### Setting the mean nearest-neighbour distance of BAs (wurtzite) by varying the share of As replaced by P

Our question concerns BAs (wurtzite): which share of As replaced by P yields a mean nearest-neighbour distance of 1.9858 Å within 0.0040 Å? We proceed by running optB86b-vdW calculations in VASP 6.6.1. Calculations are available only at 0, 25, 50, 75 and 100 %, so the answer has to be one of these settings.

We begin at 0 % and obtain 2.0767 Å. Too high at the outermost setting: the remaining candidates all lie on one side. Moving to 25 %, we obtain 2.0227 Å. Fitting a straight line to the last two runs puts the target at about 42 %. We take 50 %, as close as we can get, and find 1.9927 Å.

We are closer but not there yet. Going further, to 100 %, yields 1.9617 Å. The target lies between the results at 50 % and 100 %, so the next run is at 75 %, between the two. It gives 1.9745 Å. Neither 50 % nor 75 % gives a result within the tolerance, although 1.9858 Å lies between their results and the two are adjacent settings. The best we can report is 50 %, with 1.9927 Å. A linear estimate places the target near 59 %.